The question was which of 10 crystals of space group P2_1/m that contain oxygen had a band gap of 1.392 eV, within 0.100 eV. It was answered by LDA calculations in GPAW, one candidate after another. Relaxed structures were taken from prior PBEsol calculations. Known values of mean atomic mass for the candidates are listed below.

```
candidate	mean atomic mass (u)
KIO3	42.80
ZrHfO4	55.62
CuBiO2	76.13
KClO3	24.51
KBrO3	33.40
MgSnO2	43.75
BaTeO3	62.59
K2BiPCO7	36.85
BaPbS2O6	50.46
RbSO2F	33.70
```

Among crystals of space group P2_1/m that contain oxygen, a higher mean atomic mass mostly went with a smaller band gap in earlier results, and the search made use of this.

1. The search began with K2BiPCO7, whose band gap came out as 3.829 eV.
2. This was too high, so a crystal with a higher mean atomic mass came next: BaTeO3, with a mean atomic mass of 62.59 u. It gave 2.475 eV.
3. Being too high, this pointed to a crystal with a higher mean atomic mass. The choice was CuBiO2, with 76.13 u, and it gave 0.865 eV.

The search closed without a result. From the values obtained and the rule that guided the choice of candidates, the mean atomic mass sought lay between 62.59 u and 76.13 u. Of the candidates still untried, none fell between these limits. Among the crystals computed, CuBiO2 was closest, at 0.865 eV.